The question is which biaxial strain in the (001) plane brings the density of Ta2Nb2Al10CuAg (I4/mmm) to 6.158 g/cm³, within 0.010 g/cm³. Calculations with PBE in VASP 6.6.1 answer it. The set of possible settings is limited to 0, +1, +2 and +3 %.

First setting: 0 %. Result: 6.321 g/cm³. So far the result is too high. Since stretching a crystal usually lowers its density, the next setting is +2 %. It gave 6.162 g/cm³. This is within the tolerance. The search ends.